Using PBEsol+D3 in SIESTA 5.4.2, we look for the biaxial strain in the (0001) plane at which the mean nearest-neighbour distance of SrMgSe2 (R-3m) equals 2.848 Å to within 0.002 Å. Only the settings -1.5, -0.75, 0, +0.75 and +1.5 % can be computed, and the search is restricted to these values.

Our starting point is +0.75 %, which gives 2.859 Å.

The result so far is too high, and stretching a crystal usually moves its atoms apart. On that basis the search continues with 0 %, which returns 2.848 Å. The result lies within the tolerance, which completes the search after two runs.